The question is this. At which biaxial strain in the (001) plane does the electron mean free path at 300 K of In2Au (antifluorite) reach 15.77 nm, within 0.07 nm? Calculations with r2SCAN in the unnamed code will answer it. Runs are possible at -3, -2, -1 and 0 %, and at no other setting.

A first calculation at 0 % yields 15.29 nm. The value from the first run is too low. That run used the outermost setting, so nothing lies further in that direction. We therefore turn to -1 %, and obtain 15.76 nm. The target of 15.77 nm is thus met. The search required two runs.